The task is to find the biaxial strain in the (0001) plane at which MgS (P6_3mc) has a strain normal to the plane of -1.66 %. A deviation of 0.20 % is allowed. Each run uses PBE+D3 in SIESTA. Settings in between cannot be run. The allowed settings are -2.4, -1.2, +1.2 and +2.4 %.

We start at -1.2 %. The result is 1.08 %. The last result was too high. The next step follows from the fact that a crystal that is stretched in a plane usually gets thinner across it. We therefore try +2.4 %. The run gives -2.30 %.

By a straight line through the last two points, the target lies at about +1.7 %. We run at +1.2 %, the nearest setting. This gives -1.15 %. The settings +1.2 % and +2.4 % are neighbours. The target of -1.66 % lies between their results. Neither result is within the tolerance. The closer one is +1.2 %, with -1.15 %. A straight line between the two results reaches -1.66 % at about +1.7 %.

The following table summarizes each run from the steps above. Rows appear in the order of the calculations.

| strain (%) | normal strain (%) |
|---|---|
| -1.2 | 1.08 |
| 2.4 | -2.30 |
| 1.2 | -1.15 |